The goal is a crystal with a formation energy of -0.09 eV/atom, within 0.02 eV/atom, from among 12 crystals of space group C2/m that contain molybdenum. Each candidate is computed separately using rev-vdW-DF2 in VASP.

The mean nearest-neighbour distance of each candidate is known from earlier calculations and is listed below.

```
candidate,mean nearest-neighbour distance (Å)
PtMoSe4,2.546
PtMoTe4,2.721
MoN,2.080
W2Mo3,2.731
WMoTeSe3,2.573
MoSn2Se6,2.622
Ti2Mo3,2.686
WMoTe3Se,2.640
PtMoS4,2.416
MoSnS4,2.447
Mo2Sn3S10,2.504
TiMo2S6,2.399
```

In earlier results for crystals of space group C2/m that contain molybdenum, the mean nearest-neighbour distance and the formation energy mostly rise together: a larger mean nearest-neighbour distance comes with a higher formation energy. The search uses this.

1. Starting with MoSnS4, the result is -0.55 eV/atom.
2. The value lies below the target. Next comes W2Mo3, which has a larger mean nearest-neighbour distance, namely 2.731 Å, and gives -0.01 eV/atom.
3. By a linear estimate from the last two results, the target corresponds to a mean nearest-neighbour distance near 2.689 Å. Ti2Mo3, with 2.686 Å, is the closest remaining candidate and gives -0.09 eV/atom.

This is the crystal sought. The search ends after three runs.